We searched 10 crystals that contain boron for a bulk modulus of 199.39 GPa (tolerance 6.00 GPa), calculating one candidate after another with PET-OMAD-S in UPET 0.3.1. From earlier calculations, the candidates have the following formation energies:

```
candidate	formation energy (eV/atom)
B2Te5 (I4/m)	0.236
KBC7 (Amm2)	-0.099
Al2BAsP2 (Imm2)	-0.329
GaInB6P4N4 (Cm)	-0.151
BAs (wurtzite)	-0.012
Hf2BC (R-3m)	-0.698
ReB2 (P6_3/mmc)	-0.462
InB3P4 (I-42m)	-0.102
Y6GaPbB2 (P4/mmm)	-0.360
HfVB2 (Pmn2_1)	-0.755
```

The choice is guided by earlier results for crystals that contain boron: in these, a higher formation energy usually comes with a lower bulk modulus.

First up is KBC7: its bulk modulus comes out at 99.49 GPa. That is too low, so next is a crystal with a lower formation energy: Y6GaPbB2, at −0.360 eV/atom. It gives 61.93 GPa. The result for Y6GaPbB2 moved away from the target, against the rule of thumb, so the formation energy is not all that counts. The search continues. Since the value falls short, we chose Hf2BC, with a lower formation energy of −0.698 eV/atom, and obtained 199.13 GPa. That identifies the crystal sought, and no further candidates are needed.